**Determination of the number of layers at which BN (Fmm2) attains a prescribed effective electron mass**

The number of layers at which the effective electron mass of BN (Fmm2) attains 0.420 mₑ, to within 0.004 mₑ, is to be determined. For this purpose, calculations are carried out with rev-vdW-DF2 using VASP 6.6.1. The settings open to calculation are restricted to 1, 2, 3 and 4 layers.

A first calculation is made at 2 layers, giving 0.448 mₑ. The value obtained is too high. To establish which way to go, a further run is carried out at 4 layers, which yields 0.417 mₑ. The tolerance is thereby met, and no further runs are needed.